We searched 13 crystals that contain gallium for a density of 6.305 g/cm³ (within 0.080 g/cm³). The density of each candidate was computed in turn with rev-vdW-DF2 in VASP 6.6.1.

The mean atomic mass is already known for every candidate and is listed below.

```
candidate      structure  mean atomic mass (u)
Ga2Ge2S5           P-3m1                  49.4
AlGaSbAs             R3m                  73.3
GaInS2            P6_3mc                  62.2
Ga2PBr             P-6m2                  62.6
Al2Ga3Sb2N3          R3m                  54.9
GaInGe2Te5          P3m1                 107.5
Ga4Te5Se              Cm                  99.6
Ga4P3               R-3m                  53.1
GaInSe2           P6_3mc                  85.6
GaGeTe3            P-31m                 105.0
GaN          zinc blende                  41.9
GaPbTe              R-3m                 134.8
Ga4N               P-43m                  58.6
```

We are guided by earlier results for crystals that contain gallium, in which a higher mean atomic mass mostly came with a higher density.

We begin with Ga2PBr, whose density comes out at 3.478 g/cm³.

Being below the target, this calls for a candidate with a higher mean atomic mass. GaPbTe, at 134.8 u, gives 6.955 g/cm³.

To bring the result down, we pick a crystal with a lower mean atomic mass, namely GaInGe2Te5 (107.5 u), and obtain 6.323 g/cm³.

The result falls within the tolerance, so this is the crystal the search was after.